Calculations with PBE in VASP 6.6.1 determine the shear strain between [0001] and [1-100] at which Zr3N2 (R-3c) has a mean nearest-neighbour distance of 2.2581 Å, to within 0.0009 Å. The available settings are limited to 0, +1.2, +2.4 and +3.6 %.

Starting at 0 %, the calculation gives 2.2697 Å. Run one sat at the edge of the available settings and came out too high. With one side left to search, +1.2 % is next. Result: 2.2641 Å. A straight line through the last two runs reaches the target at about +2.5 %. The nearest available setting, +2.4 %, gives 2.2583 Å. The run at +2.4 % meets the target of 2.2581 Å with 2.2583 Å, after three runs.